Pressure as a means to set the lattice parameter a of AlGaBN3 (P3m1)

At which pressure does the lattice parameter a of AlGaBN3 (P3m1) come to 2.916 Å, within 0.003 Å? This is answered with r2SCAN in the unnamed plane-wave code. The available runs are limited to 0, 3, 6, 9 and 12 GPa.

A first run is made at 0 GPa. The result is 2.969 Å. So far the value is too high. It is known that pressure usually shortens the lattice parameters. The search therefore moves to 6 GPa, which gives 2.941 Å. By a linear estimate from the last two runs, the target lies at about 11.4 GPa. The next run is at 12 GPa, the closest setting. It gives 2.916 Å. This meets the target of 2.916 Å within the tolerance. The search is complete.